Calculations with PET-MAD-S 1.6 in UPET, made for one candidate at a time, are used to identify which of 12 crystals of space group Pmm2 has a maximum zone-centre phonon frequency without LO shift of 163.78 cm⁻¹, within 10.00 cm⁻¹. The following table lists the bulk modulus of each candidate, known from earlier calculations.

```
candidate    bulk modulus (GPa)
MgGa2GeN4                 162.4
GaIn3As2N2                 89.8
GaIn3Sb2As2                49.8
Hg4TeSe3                   43.5
AlGa7Sb8                   49.0
BaCaCu2Si2                 57.7
Cu3Ag3Sn2                  95.7
ScCuSeS                    68.5
KYPt2P2                    89.5
Si5Ge2Pb5                  52.5
Si5Ge8Pb3                  61.3
Al5InAs6                   65.4
```

Among crystals of space group Pmm2, a higher bulk modulus has mostly gone with a higher maximum zone-centre phonon frequency without LO shift in earlier results. The choice of candidate follows this.

As a starting point, ScCuSeS is calculated, giving a maximum zone-centre phonon frequency without LO shift of 348.63 cm⁻¹. Since the result exceeds the target, the next candidate is AlGa7Sb8, with a lower bulk modulus of 49.0 GPa. Its result is 320.53 cm⁻¹. Because the last result is too high, Hg4TeSe3 is chosen next for its lower bulk modulus, 43.5 GPa. It yields 164.68 cm⁻¹. With this value inside the tolerance, the search is complete after three runs.